## Searching among films with (110) faces for a crystal with a chosen electron affinity

Calculations at the PBE level in GPAW are used here to find, one by one, which of 12 films with (110) faces has an electron affinity of 4.1 eV, within 0.1 eV. Listed here is band gap for the candidates, as found in earlier calculations.

| candidate | crystal structure | film | band gap (eV) |
|---|---|---|---|
| MgSnAs2(110) | I-42d | 6.5 Å | 0.500 |
| Na4H3F(110) | P4/mmm | 9.6 Å | 3.443 |
| AlN(110) | zinc blende | 7.8 Å | 2.267 |
| RbKIBr(110) | P4/mmm | 10.6 Å | 4.005 |
| SiGe(110) | zinc blende | 4.0 Å, H-capped | 2.153 |
| InBi(110) | zinc blende | 4.8 Å | 0.748 |
| AgPS3(110) | C2/m | 5.7 Å | 1.538 |
| SrCa2BiP(110) | P4/mmm | 6.1 Å | 0.567 |
| SiGe2Sn(110) | I-42d | 4.2 Å, H-capped | 1.797 |
| RbNaHI(110) | P4mm | 9.2 Å | 3.098 |
| GaAlP2(110) | I-42d | 9.6 Å | 1.076 |
| In2Ge2O7(110) | C2/m | 5.3 Å | 1.578 |

For films with (110) faces, earlier results indicate that electron affinity mostly falls where band gap is larger. The search uses this to pick candidates.

1. For the first candidate, RbKIBr(110), the electron affinity comes out at 1.7 eV.
2. Since the result is too low, SiGe(110) is chosen next for its smaller band gap of 2.153 eV, and it gives 2.9 eV.
3. Too low. Next is GaAlP2(110), whose band gap of 1.076 eV is smaller, with a result of 4.5 eV.
4. From the last two results, a straight line points to a band gap of about 1.345 eV. Closest to that is AgPS3(110), with 1.538 eV, which gives 4.2 eV.

That matches 4.1 eV closely enough, so the search stops after four runs.